# Finding the biaxial strain in the (100) plane at which TaNb3O8 (C222) reaches a target volume per atom

Here is how I found the biaxial strain in the (100) plane at which TaNb3O8 (C222) has a volume per atom of 12.347 Å³, to within 0.030 Å³. All runs were done with PET-OMat-S in UPET. Runs are possible only at -2, -1, 0, +1 and +2 %, so that is the set of settings to choose from.

The first setting was −2 %, with a result of 12.179 Å³.

Since the value was too low and stretching a crystal usually gives it more volume, the sensible next step was −1 %. It gave 12.335 Å³.

Since this lies within the tolerance, the search was complete after two runs.